At what pressure does the lattice parameter a of PdPbS2 (Imma) come to 6.4918 Å, within 0.0010 Å? Calculations with r2SCAN in VASP answer this. The available settings are limited to 0, 2, 4 and 8 GPa.

The first run, at 0 GPa, gives 6.4838 Å. The first run already used a setting at one end of the range, and its result came out too low. That leaves only the settings on one side, so the next run uses 2 GPa, which gives 6.4846 Å.

The change helped but fell short, so we continue in the same direction to 4 GPa, which yields 6.4917 Å. This is close enough to the target, and no further runs are needed.